**Screening crystals that contain lanthanum by their formation energy**

The task is to pick, from 11 crystals that contain lanthanum, one with a formation energy of -1.3540 eV/atom, allowing 0.0800 eV/atom either way. The formation energy of each candidate is calculated with PBE in the unnamed code, one at a time. The table below lists the volume per atom for each candidate, taken from earlier calculations.

| candidate | volume per atom (Å³) |
|---|---|
| LaGaIn2O6 (R3) | 13.12 |
| La7Co3 (P6_3mc) | 27.64 |
| La2TiMnS6 (Fm-3m) | 20.51 |
| LaGa2BiO6 (P-3m1) | 14.23 |
| NaLaSO (P4/nmm) | 20.16 |
| NaLaHf2O6 (Cmmm) | 13.68 |
| LaInRh (P-62m) | 23.61 |
| LaNbAlPbO6 (P4_2/mmc) | 12.41 |
| LaGdGe2Sn2 (I-4m2) | 26.91 |
| LaY4P5 (R-3m) | 23.72 |
| La7Ir3 (P6_3mc) | 29.76 |

A useful guide here comes from earlier results for crystals that contain lanthanum. In these, a larger volume per atom is mostly found together with a higher formation energy, and we chose candidates accordingly.

First we calculate NaLaHf2O6, which gives -3.1774 eV/atom. The result is below the target. Following the rule of thumb, we turn to a larger volume per atom and try LaGdGe2Sn2 (26.91 Å³), which gives -0.5279 eV/atom. From a linear estimate based on the last two results, a volume per atom of about 22.78 Å³ should reach the target. The best match left is LaInRh, at 23.61 Å³, which gives -0.7178 eV/atom. Since we are above the target, we look for a smaller volume per atom. For La2TiMnS6 it is 20.51 Å³, and the result is -1.4072 eV/atom. This crystal is therefore the one we set out to find, with -1.3540 eV/atom as the target, and no further candidates needed checking.